Calculations with rev-vdW-DF2, run in CP2K, are used here to find the strain along [100] under uniaxial stress that brings the band gap of BaSrTi2O6 (Amm2) to 2.00 eV within 0.01 eV. The atoms sit where a prior relaxation with PBEsol placed them. The calculations can only be run at a fixed set of settings: -1, -0.5, 0, +0.5 and +1 %.

At 0 %, the starting point, the result is 2.04 eV. The value is above the target. With a single point the direction is unclear, so the next run is at -1 %, giving 2.09 eV. A straight line through the last two runs reaches the target at about +0.80 %. The nearest available setting is +1 %, which gives 2.00 eV. With that, the target of 2.00 eV is met within the tolerance after three runs.